This part looks for the biaxial strain in the (100) plane that gives In2Ag9Au (P4/mmm) an in-plane stress of 1.92 GPa, within 0.20 GPa. All runs use PBEsol in VASP. The workflow supports runs at -2.4, -1.2, +1.2 and +2.4 % and at no other settings.

At +1.2 %, the first run gives 1.41 GPa. The value so far is too low. Since more stretching needs more tensile stress, the next setting to try is +2.4 %, which gave 1.82 GPa. This is close enough to the target of 1.92 GPa, and the search ends after two runs.